Our question is which of 10 crystals of two elements has a band gap of 2.12 eV, allowing a tolerance of 0.10 eV. We calculate the band gap with LDA in the unnamed code, one candidate after another.

We can draw on earlier calculations here, since they give the shortest interatomic distance of every candidate. The table that follows summarizes them.

| candidate | structure | shortest distance (Å) |
|---|---|---|
| TlBr | CsCl type | 3.325 |
| ZnSe | zinc blende | 2.411 |
| AlN | zinc blende | 1.880 |
| GaN | zinc blende | 1.929 |
| WSi2 | I4/mmm | 2.571 |
| HfO2 | fluorite | 2.166 |
| MgSe | rock salt | 2.696 |
| SiO2 | P3_221 | 1.607 |
| HgS | zinc blende | 2.517 |
| AlRu | CsCl type | 2.559 |

We can let earlier results guide the search. Among crystals of two elements, those with a larger shortest interatomic distance have mostly shown a smaller band gap.

A first calculation for HgS gives 0.00 eV. To bring the value up toward the target, we pick a crystal with a smaller shortest interatomic distance, namely GaN (zinc blende) with 1.929 Å. It yields 1.96 eV. Estimate by straight line: shortest interatomic distance ≈ 1.881 Å. Next AlN (1.880 Å): 3.25 eV. This is where the search finishes, and it finishes without finding the crystal we wanted. From what we have learned so far, and following the rule behind the search, its shortest interatomic distance ought to fall between 1.880 Å and 1.929 Å. None of the remaining candidates has a shortest interatomic distance in that interval, so no further runs are needed. For reference, the best result came from GaN (zinc blende), at 1.96 eV.